### Picking one of the aluminium-doped crystals by its maximum gap near the Fermi level

Among 11 aluminium-doped crystals, we looked for one with a maximum gap near the Fermi level of 4.8 eV, within 0.1 eV. The maximum gap near the Fermi level was calculated with PBEsol in VASP 6.6.1, candidate by candidate.

We started from earlier results. The table gives the distance to the site's neighbours for each candidate.

\begin{tabular}{lrrr}
\hline
candidate & crystal structure & defect & mean distance to neighbours (Å) \\
\hline
HfSiC2 & R3m & Al-doped, cell of 48 atoms & 2.0658 \\
Cs2Mg2I3Br3 & P-6m2 & Al-doped, cell of 30 atoms & 2.7945 \\
Mg2SiO4 & spinel & Al-doped, cell of 28 atoms & 1.7928 \\
MgCdS2 & P3m1 & Al-doped, cell of 36 atoms & 2.2892 \\
Mg3Zn2O5 & R-3m & Al-doped, cell of 40 atoms & 1.9754 \\
ZnSnO3 & R32 & Al-doped, cell of 40 atoms & 1.9791 \\
TiSn3S8 & R-3m & Al-doped, cell of 24 atoms & 2.4297 \\
MgZn2CdS4 & P3m1 & Al-doped, cell of 32 atoms & 2.2906 \\
Mg4ZnO5 & R-3m & Al-doped, cell of 40 atoms & 1.9726 \\
SnSiO4 & Cmmm & Al-doped, +1.5\% biaxial strain in the (001) plane, cell of 24 atoms & 1.9386 \\
TiSi4C5 & R3m & Al-doped, cell of 40 atoms & 1.9952 \\
\hline
\end{tabular}

Among aluminium-doped crystals, a larger distance to the site's neighbours had mostly gone with a smaller maximum gap near the Fermi level in earlier results. We used this to choose. A first calculation on Al-doped HfSiC2 gave a maximum gap near the Fermi level of 0.7 eV. The result was below the target. We chose Al-doped Mg2SiO4, whose distance to the site's neighbours was smaller at 1.7928 Å. It gave 4.8 eV. The crystal matched the target. We stopped here.